Finding a crystal with a given ionisation energy among films with (11-20) faces

We have 16 films with (11-20) faces. We want one with an ionisation energy of 4.832 eV, give or take 0.090 eV. Each candidate is calculated separately with PBE in SIESTA. We already know the band gap for every candidate from earlier calculations. Here they are.

```
candidate,crystal structure,film,band gap (eV)
GaInSbAs(11-20),P3m1,6.6 Å,0.5
AlN(11-20),wurtzite,6.3 Å,2.8
MgZnO2(11-20),R3m,4.9 Å,2.1
Ga2SbP(11-20),P3m1,8.3 Å,1.1
Cd5Se2S3(11-20),R-3m,4.0 Å,1.2
GaP(11-20),wurtzite,3.9 Å,2.0
Sr2PH(11-20),P3m1,8.8 Å,1.5
Si2GeSn(11-20),R3m,"6.2 Å, H-capped",1.5
MgHg4S5(11-20),R3m,6.3 Å,1.5
In3AsPN(11-20),P3m1,4.0 Å,1.6
LiCuS(11-20),P6_3/mmc,7.8 Å,2.3
BeO(11-20),wurtzite,10.8 Å,6.5
GaInSe3(11-20),R3c,10.2 Å,0.6
Sn5Se3S2(11-20),R-3m,8.4 Å,0.9
TiZnO3(11-20),R3c,7.7 Å,2.7
K3BrCl2(11-20),P-6m2,8.9 Å,4.5
```

The band gap is a good guide here. For films with (11-20) faces, earlier results show that a larger band gap mostly means a higher ionisation energy. We choose candidates with this in mind.

1. Let us begin with TiZnO3(11-20). Its ionisation energy is 6.953 eV.
2. The value lies above the target. The next candidate should have a smaller band gap. GaInSbAs(11-20) has 0.5 eV, and it gives 4.793 eV.

Here we have found the crystal we were looking for. No more candidates need checking.